The question is at which biaxial strain in the (001) plane the volume per atom of TaNb2N3 (Pmn2_1) reaches 10.974 Å³, within 0.030 Å³. I answered it with r2SCAN calculations in VASP. Settings other than -1.6, -0.8, 0, +0.8 and +1.6 % cannot be run.

Run one, at 0 %: 10.847 Å³.

The value so far is too low. Since stretching a crystal usually gives it more volume, the next run was +0.8 %, which gave 10.973 Å³. This meets the target of 10.974 Å³ within the tolerance, and the search stops after two runs.